Screening crystals of space group R3m for a crystal with a given maximum zone-centre phonon frequency without LO shift

The question here is which of 11 crystals of space group R3m has a maximum zone-centre phonon frequency without LO shift of 722 cm⁻¹, within 20 cm⁻¹. The maximum zone-centre phonon frequency without LO shift is calculated with PET-MAD-S 1.6+D3(BJ) in UPET 0.3.1, one candidate at a time.

The following table gives the bulk modulus of the candidates, as found in earlier calculations.

```
candidate   bulk modulus (GPa)
Al8As5P3                 74.20
ZnAlPS                   78.86
In6BAs7                  60.07
ScBiTeSe2                38.41
Hg7Se3S4                 52.48
Zn5Te3Se2                53.65
AgBiPCl                  51.05
AlGa4As5                 66.75
AlGa3TlAs5               62.27
Cd3Hg2Te5                40.47
ZnGeN2                  165.44
```

Earlier results help here. Among crystals of space group R3m, those whose bulk modulus is higher mostly have a maximum zone-centre phonon frequency without LO shift that is higher, and this guides the choice.

1. The first candidate is Hg7Se3S4, and its maximum zone-centre phonon frequency without LO shift comes out as 273 cm⁻¹.
2. This is too low, so we turn to a crystal with a higher bulk modulus: ZnGeN2, with 165.44 GPa. It gives 809 cm⁻¹.
3. Since the result is too high, we move to ZnAlPS, whose bulk modulus of 78.86 GPa is lower. Its result is 462 cm⁻¹.

Here the search comes to an end without success. According to the guiding rule and the values computed so far, the wanted crystal should have a bulk modulus from 78.86 GPa to 165.44 GPa, but no untried candidate lies in that range. The nearest result was that of ZnGeN2, 809 cm⁻¹.